The search is among 11 crystals of space group Pmm2. The target is a net spin moment per atom of 1.29 μB, within 0.04 μB. Calculations are made singly, with r2SCAN in VASP 6.6.1. For the structures, an earlier relaxation with PBEsol was used.

Values of density of states near the Fermi level from earlier calculations are available for all candidates. They are shown here.

| candidate | DOS within 0.2 eV of the Fermi level (states/eV per atom) |
|---|---|
| MgVPBr | 0.39 |
| MnFeCo2Ni4 | 0.63 |
| V2Sb2P3Cl3 | 0.44 |
| ScTiSb2O6 | 0.22 |
| MnFeCo2Pt4 | 0.55 |
| CoCuAg2 | 0.36 |
| FeCoNiPd | 0.74 |
| MnFeCoNi | 0.73 |
| MnFeCo2Pd4 | 0.59 |
| Cr2WMoN4 | 0.43 |
| Co2NiAg | 0.84 |

For crystals of space group Pmm2, earlier results indicate that density of states near the Fermi level and net spin moment per atom mostly rise together. The candidates are chosen with this in mind.

First, MnFeCo2Ni4 is calculated. The result is 1.54 μB.

Too high a value is found. Next comes MnFeCo2Pt4, whose density of states near the Fermi level is lower, at 0.55 states/eV per atom. The result is 1.51 μB.

The value is too high. The next candidate, V2Sb2P3Cl3, has a lower density of states near the Fermi level (0.44 states/eV per atom). For it, 0.45 μB is obtained.

The search ends without a match. From the results so far and the search rule, the wanted crystal should have a density of states near the Fermi level between 0.44 states/eV per atom and 0.55 states/eV per atom. No untried candidate falls in this range. The closest result was obtained for MnFeCo2Pt4, at 1.51 μB.